Fe5SiB2 (I4/mcm): adjusting biaxial strain in the (001) plane to reach a set maximum atomic spin moment

The maximum atomic spin moment of Fe5SiB2 (I4/mcm) should come to 2.02 μB, within 0.01 μB. The biaxial strain in the (001) plane that achieves this is sought with PBE in FLEUR. The available settings are -2.4, -1.6, -0.8 and 0 %, and nothing in between can be run.

The first run, at 0 %, gives 2.11 μB. Already at an end of the range, the first run gave a value that is too high. That leaves settings on one side only. Next is -0.8 %, which gives 2.07 μB.

By a linear estimate, the target lies near -1.80 %. The next run uses the nearest setting, -1.6 %, and returns 2.02 μB. That is within the tolerance of the target, so the search ends.